## Finding the biaxial strain in the (0001) plane for a target strain normal to the plane in Ti3O (P312)

We look for the biaxial strain in the (0001) plane at which Ti3O (P312) has a strain normal to the plane of -1.25 %. A deviation of up to 0.30 % is accepted. The calculations use CHGNet 0.3.0 in the chgnet package. Runs can be carried out at -2, -1, +1 and +2 % and at no other settings.

The first setting tried is +2 %. The calculation gives -2.39 %. The last value was too low. It is known that a crystal that is stretched in a plane usually gets thinner across it. We therefore try -1 %. With this setting the result is 1.45 %. Drawing a straight line through the last two results gives about +1.1 % for the target. The nearest setting available is +1 %. It yields -1.19 %. The result falls inside the tolerance. The search is complete.